**Worked solution: a target density among crystals of space group Cc**

I want to find, among 10 crystals of space group Cc, one with a density of 3.20 g/cm³ within 0.06 g/cm³. Each candidate is calculated separately with MACE-MPA-0 in MACE. The mean atomic mass of each candidate is already known and listed below.

| candidate | mean atomic mass (u) |
|---|---|
| GaCuHg2Se3S | 100.43 |
| Mg2SiSnO6 | 29.14 |
| Na3WN3 | 42.12 |
| Si3Ge3N8 | 29.59 |
| Ga3As2P | 65.00 |
| Zn3BeTe4 | 89.44 |
| AlAgSeS | 61.47 |
| Ge2CSO | 41.07 |
| InP3O9 | 27.06 |
| Zn4GeS6 | 47.86 |

Among crystals of space group Cc, a higher mean atomic mass has mostly gone with a higher density in earlier results, and this guides my choice.

1. I begin with Si3Ge3N8 and get a density of 4.21 g/cm³.
2. The value is too high, so the next candidate is InP3O9, with a lower mean atomic mass of 27.06 u. It yields 3.21 g/cm³.

This is the crystal I was looking for, found after two runs.